**Tuning the volume per atom of Si5Ge4C3 (P3m1) through the pressure**

The volume per atom of Si5Ge4C3 (P3m1) should come to 16.887 Å³, within 0.040 Å³. I searched for the pressure that does this, using r2SCAN+D3(BJ) in GPAW. We can only run it at 0, 2, 4 and 6 GPa.

The starting point was 6 GPa, which gave 15.988 Å³. So far the value is too low. Since pressure lowers the volume per atom, the next setting should be 2 GPa. It gives 16.554 Å³. A straight line through the two latest results hits the target near -0.4 GPa. The nearest setting is 0 GPa, and there the result was 16.883 Å³. This lies within the tolerance of the target. The search took three runs.

Here are all the runs, in the order I made them.

| pressure (GPa) | volume per atom (Å³) |
|---|---|
| 6 | 15.988 |
| 2 | 16.554 |
| 0 | 16.883 |